# Finding the thickness of a film with (010) faces at which AlGa3As3P (Cm) reaches a chosen ionisation energy

For AlGa3As3P (Cm), the question is what thickness of a film with (010) faces gives an ionisation energy of 5.42 eV, within 0.01 eV. Runs at different settings were calculated in VASP with r2SCAN. Calculations can only be carried out at the following settings: 4, 6, 7.9 and 9.9 Å.

Starting at 6 Å, the calculated value is 5.45 eV.

This is too high, and one run alone does not show which way to go, so a second run is made at 7.9 Å. It gives 5.42 eV.

Since this lies within the tolerance, no further runs are needed.